The aim is to find which of 12 sheets that contain sulfur has a minimum direct gap of 1.393 eV, within 0.050 eV. The minimum direct gap is calculated for one candidate at a time with r2SCAN+D3(BJ)-ATM in the unnamed code. Earlier calculations give the mean nearest-neighbour distance for every candidate, as shown in the following table.

```
candidate          form  mean nearest-neighbour distance (Å)
MoS2           4 layers                                2.402
ZrHfS4     single layer                                2.547
HfTeS      single layer                                2.659
MoTeS      single layer                                2.523
V2Pd3S8        2 layers                                2.175
Sn2SeS3        2 layers                                2.592
WS2            3 layers                                2.406
SnS2           3 layers                                2.570
BiSbS3         3 layers                                2.600
GaS            2 layers                                2.327
MoSeS          4 layers                                2.441
ZrS3       single layer                                2.337
```

The candidates are sheets that contain sulfur. For such sheets that contain sulfur, earlier results link a larger mean nearest-neighbour distance with a smaller minimum direct gap in most cases. The choice relies on this link.

1. The search starts with BiSbS3, which gives 1.062 eV.
2. Since the value is below the target, a crystal with a smaller mean nearest-neighbour distance is chosen next. This is ZrHfS4 (2.547 Å), which gives 1.558 eV.
3. On a linear estimate, the target corresponds to a mean nearest-neighbour distance of about 2.565 Å. Among the candidates not yet tried, SnS2 is closest with 2.570 Å. Its result is 2.135 eV.
4. The value for SnS2 went the wrong way, which shows that mean nearest-neighbour distance does not fully determine the result. The search continues. Since the value is above the target, a crystal with a larger mean nearest-neighbour distance is chosen next. This is Sn2SeS3 (2.592 Å), which gives 1.416 eV.

The result matches the target of 1.393 eV within the tolerance, so this crystal is the one sought.